The band gap of Zn2TeSe (R3m) should come to 0.909 eV, within 0.007 eV. The strain along [0001] under uniaxial stress that achieves this is sought with r2SCAN in VASP 6.6.1. At 0, +1, +2 and +3 % a run is possible, and at no other setting.

The first run, at 0 %, gives 1.039 eV. Already at an end of the range, the first run gave a value that is too high. That leaves settings on one side only. Next is +2 %, which gives 0.965 eV. From the last two runs, a linear estimate gives roughly +3.5 %. +3 % is the nearest setting on offer, and it yields 0.907 eV. That is within the tolerance of the target, so the search ends.